### Searching crystals that contain manganese for a chosen degree of spin polarisation near the Fermi level

Which of 11 crystals that contain manganese has a degree of spin polarisation near the Fermi level of 14.86 %, within 3.00 %? The degree of spin polarisation near the Fermi level is calculated with vdW-DF-cx in SIESTA, one candidate at a time. These calculations start from structures relaxed with PBEsol. Each candidate comes with a known mean atomic mass:

<table>
<tr><th>candidate</th><th>mean atomic mass (u)</th></tr>
<tr><td>MnFeCoNi (Pmm2)</td><td>57.1</td></tr>
<tr><td>Mn2GaNi4Pb (R-3m)</td><td>77.7</td></tr>
<tr><td>Mn2ZnO6 (P-31m)</td><td>30.1</td></tr>
<tr><td>Rb2MnAgF6 (Fm-3m)</td><td>44.8</td></tr>
<tr><td>Mn2GaCdNi4 (R-3m)</td><td>65.8</td></tr>
<tr><td>MnPtTe2 (Pmma)</td><td>126.3</td></tr>
<tr><td>Mn2Fe2Ni (I4mm)</td><td>56.1</td></tr>
<tr><td>Mn2FeNi3 (Pmmm)</td><td>57.0</td></tr>
<tr><td>Mn2GaInNi4 (R-3m)</td><td>66.1</td></tr>
<tr><td>MnFeBi2O6 (R3)</td><td>62.5</td></tr>
<tr><td>MnFeCo2Ni4 (Pmm2)</td><td>57.9</td></tr>
</table>

Among crystals that contain manganese, a higher mean atomic mass usually goes with a lower degree of spin polarisation near the Fermi level. The search uses this as a guide.

First up is Mn2ZnO6, with a result of 100.00 %. The result is too high. The next pick is Mn2GaNi4Pb, with a higher mean atomic mass of 77.7 u. It returns 15.35 %. That result is close enough to the target of 14.86 %. The search ends with this crystal.